At which pressure does the lattice parameter b of AlIn3AsP3 (Amm2) reach 10.91 Å, within 0.01 Å? We answered this with calculations using PBE in SIESTA. Calculations are available only at 0, 1, 2 and 3 GPa, so the answer is limited to these settings.

At 0 GPa, the starting point, the result is 11.07 Å. So far the result is too high. Because pressure usually shortens the lattice parameters, the search continued with 2 GPa and obtained 10.96 Å.

From a straight line through the two latest points, the target should lie at about 2.9 GPa. The closest setting, 3 GPa, gives 10.91 Å. That is close enough to the target, 10.91 Å, and the search stops here after three runs.